Using PBEsol in VASP, we calculate the electronic permittivity of 9 crystals of space group Pbam one by one until a value of 3.972, within 0.040, is found.

The table below lists the band gap of each candidate, as known from earlier calculations.

```
candidate  band gap (eV)
Ca2PbO4            1.540
Ta2O5              2.938
Cs2HgS2            2.229
Ba2PbO4            1.196
Zn2SiO4            2.300
Sr2PbO4            1.468
BaTa2O6            2.861
Cs2HgTe2           1.756
Cs2HgSe2           1.863
```

To guide the choice, we rely on earlier results for crystals of space group Pbam: in these, a larger band gap is mostly found together with a lower electronic permittivity.

We begin with Cs2HgSe2, whose electronic permittivity comes out at 4.284. To bring the value down, the next candidate is Zn2SiO4, with a larger band gap, namely 2.300 eV. Its result is 4.220. We are above the target, so a crystal with a larger band gap comes next. For BaTa2O6, with 2.861 eV, the value is 4.980. Here the rule of thumb fails, since BaTa2O6 lies further from the target than before. Other factors besides the band gap play a part, and the search continues. We are above the target, so a crystal with a larger band gap comes next. For Ta2O5, with 2.938 eV, the value is 3.994. Since the result falls within the tolerance, the search ends with this crystal.